This example asks at which share of Sb replaced by P the band gap of Al4SbAs3 (Pmm2) equals 1.533 eV, to within 0.020 eV. We answer it by calculations in VASP with HSE06. These calculations start from structures that had been relaxed with PBE, not with the method used for the values themselves. Calculations are available only at the following settings: 0, 33.3, 66.7 and 100 %.

We start at 66.7 % and obtain 1.967 eV. The result is too high, but one run says nothing about the direction. A second run at 100 % gives 2.033 eV. The last step went the wrong way, so the next run is at 33.3 %, on the other side. It gives 1.904 eV. We are closer now, though not yet there, so we go on in the same direction to 0 %. This gives 1.537 eV. The search therefore ends after four runs, since the result is within the tolerance.